At which share of Pb replaced by Sn does the volume per atom of PbSe (rock salt) come to 28.8 Å³, to within 0.1 Å³? Calculations with AM05 in VASP 6.6.1 are used to find out. Calculations are available only at the following settings: 0, 25, 50, 75 and 100 %.

The first run, at 75 %, gives 27.0 Å³. The value is too low, and the direction of change is not yet known, so a second run is made at 100 %, giving 26.4 Å³. A straight line through the last two points meets the target at about 0 %, so the next run is at 0 %, the nearest available setting. It gives 28.8 Å³. The deviation from the target is within the tolerance, which ends the search.